For Si (diamond), we vary the biaxial strain in the (001) plane and calculate the volume per atom with PET-OMAD-S in UPET 0.3.1 until it meets 19.53 Å³, within 0.03 Å³. For this question, the workflow performs runs at -2.25, -1.5, -0.75 and 0 % and at no intermediate setting.

We start at 0 % and obtain 20.05 Å³. The value so far is too high. Since stretching a crystal usually gives it more volume, the search moves to -1.5 %, which gives 19.72 Å³. A straight line through the two latest results meets the target near -2.36 %, so the next run uses -2.25 % and returns 19.55 Å³. With the result inside the tolerance around the target of 19.53 Å³, the search finishes after three runs.